I look for a surface energy of 1.006 J/m², within 0.040 J/m², among 13 films with (11-20) faces. The calculations are done with PBE in the unnamed code, one crystal at a time. From earlier calculations I already know the mean nearest-neighbour distance of each candidate:

```
candidate,crystal structure,film,mean nearest-neighbour distance (Å)
AlGa2AsP2(11-20),P3m1,7.9 Å,2.37
NiPtSi(11-20),P3m1,5.8 Å,2.32
GaIn4Sb5(11-20),R3m,9.3 Å,2.81
SnPb4Te2Se3(11-20),R3m,8.9 Å,2.92
AlBN2(11-20),P3m1,4.3 Å,1.61
MgZn2O3(11-20),P3m1,6.5 Å,1.92
Ga5As4P(11-20),R3m,6.0 Å,2.44
ZnGeN2(11-20),R3m,4.8 Å,1.84
GaBP2(11-20),P3m1,3.5 Å,1.98
Ge2PbC(11-20),P-6m2,3.9 Å,2.11
InGaZnO4(11-20),R3m,5.0 Å,1.95
AlBAs2(11-20),R3m,13.0 Å,2.17
SiGe2Pb(11-20),R3m,12.7 Å,2.52
```

Earlier results tell me that, for films with (11-20) faces, the surface energy mostly goes down when the mean nearest-neighbour distance goes up. This guides which candidate I try next.

My first choice is AlBAs2(11-20), with a result of 0.465 J/m². Since the value lies below the target, I choose a crystal with a smaller mean nearest-neighbour distance. This is AlBN2(11-20) (1.61 Å), which gives 1.328 J/m². Drawing a straight line through the two latest points, I expect the target at a mean nearest-neighbour distance of about 1.82 Å. I take ZnGeN2(11-20), at 1.84 Å, the nearest one left, and obtain 1.226 J/m². That is too high, so I turn to a crystal with a larger mean nearest-neighbour distance: GaBP2(11-20), at 1.98 Å. It gives 0.368 J/m². From a linear estimate based on the last two results, the target should lie near a mean nearest-neighbour distance of 1.88 Å. The closest remaining candidate is MgZn2O3(11-20) (1.92 Å). It gives 1.001 J/m². This is close enough to the target of 1.006 J/m², so I stop here with this crystal after five runs.